Task: find the biaxial strain in the (0001) plane at which the density of Ag (hcp) reaches 11.1 g/cm³, within 0.1 g/cm³. Calculations with LDA in VASP 6.6.1 answer this. The available settings are -3, -2, -1 and 0 %, and nothing in between can be run.

At -1 %, the first result is 11.3 g/cm³.

Current value: too high. It is known that stretching a crystal usually lowers its density. Accordingly, 0 % comes next and gives 11.1 g/cm³. Close enough to 11.1 g/cm³. The search stops after two runs.